Search over 8 crystals that contain cadmium. Target effective hole mass: 1.020 mₑ within 0.020 mₑ. Each candidate is a separate PBE+D4 calculation in CP2K.

The following table gives the band gap of each candidate. All values come from earlier calculations.

| candidate | structure | band gap (eV) |
|---|---|---|
| CdSe | wurtzite | 0.601 |
| CaCdBr4 | P2/m | 2.982 |
| MgZn3CdS5 | R3m | 1.645 |
| Cd5Se2S3 | R3m | 0.640 |
| Mg4Zn3CdTe8 | R3m | 1.185 |
| CdSe | zinc blende | 0.555 |
| ZnCd3Te2Se2 | Pm | 0.388 |
| Zn2Cd4Te4SeS | C2 | 0.554 |

The search relies on earlier results for crystals that contain cadmium. In these, the effective hole mass is mostly larger where the band gap is larger.

Candidate 1 is MgZn3CdS5. The calculated effective hole mass is 0.548 mₑ. The result is below the target. CaCdBr4 has a larger band gap (2.982 eV) and is tried next. It gives 1.012 mₑ. This crystal fits. The search is complete after two runs.